**Locating a desired minimum direct gap among sheets that contain selenium**

We screened 9 sheets that contain selenium for a minimum direct gap of 0.80 eV, within 0.03 eV, by calculating one candidate at a time with r2SCAN+D4 in the unnamed code.

The following table lists the candidates together with their mean nearest-neighbour distance, taken from earlier calculations.

| candidate | form | mean nearest-neighbour distance (Å) |
|---|---|---|
| In6Te2Se3S | 2 layers | 2.6436 |
| InSe | single layer | 2.6451 |
| MgSbSe3 | 3 layers | 2.5461 |
| Ga4TeSeS2 | single layer | 2.3919 |
| AlIn3Se4 | 4 layers | 2.5429 |
| In2TeSe | 2 layers | 2.7427 |
| GaInSe2 | 2 layers | 2.5558 |
| In4TeSeS2 | single layer | 2.5838 |
| Bi4SeS5 | 3 layers | 2.7784 |

Earlier results for sheets that contain selenium showed that those with a larger mean nearest-neighbour distance mostly had a smaller minimum direct gap. This trend guided the choice of candidates.

The first candidate was In2TeSe, with a calculated minimum direct gap of 1.22 eV. As the result was too high, Bi4SeS5 followed, with a larger mean nearest-neighbour distance of 2.7784 Å. It gave 0.81 eV. The candidate Bi4SeS5 met the target of 0.80 eV with 0.81 eV, after two runs.